We search 11 bromine-doped crystals for a substitution energy of 5.805 eV, within 0.200 eV, calculating one candidate at a time with r2SCAN in VASP 6.6.1. Earlier calculations give the distance to the site's neighbours of each candidate:

```
candidate   crystal structure                             defect  mean distance to neighbours (Å)
CdCl2                       –  Br-doped, sheet, cell of 36 atoms                             2.77
HfSnS4                   Imma         Br-doped, cell of 24 atoms                             2.88
Zr2As3Se                 P4mm         Br-doped, cell of 24 atoms                             2.93
Ge2TeSe                   R3m         Br-doped, cell of 28 atoms                             3.13
Cd3Hg3Se5S               P3m1         Br-doped, cell of 36 atoms                             2.93
PdTe                NiAs type         Br-doped, cell of 32 atoms                             2.92
Mg6TeSe3S2               P3m1         Br-doped, cell of 48 atoms                             2.77
Li3PO4                 Pmn2_1         Br-doped, cell of 32 atoms                             2.26
Nb2PC                P6_3/mmc         Br-doped, cell of 32 atoms                             2.73
ScS                 rock salt         Br-doped, cell of 32 atoms                             2.84
Cu3TeS3Cl                 R3m         Br-doped, cell of 32 atoms                             2.57
```

Among bromine-doped crystals, a larger distance to the site's neighbours has mostly gone with a lower substitution energy in earlier results, and the search uses this.

1. The calculation for Br-doped CdCl2, the first candidate, gives 0.257 eV.
2. To raise the result, we choose Br-doped Li3PO4, whose distance to the site's neighbours of 2.26 Å is smaller. The calculation gives 6.540 eV.
3. The result is above the target. We turn to Br-doped Cu3TeS3Cl, whose distance to the site's neighbours is larger at 2.57 Å, and obtain 0.407 eV.

No crystal meeting the condition was found in three runs. Taken together with the guiding rule, the results narrow the wanted distance to the site's neighbours to the interval between 2.26 Å and 2.57 Å. The untried candidates all lie outside it, so the search ends. The closest value obtained was 6.540 eV, for Br-doped Li3PO4.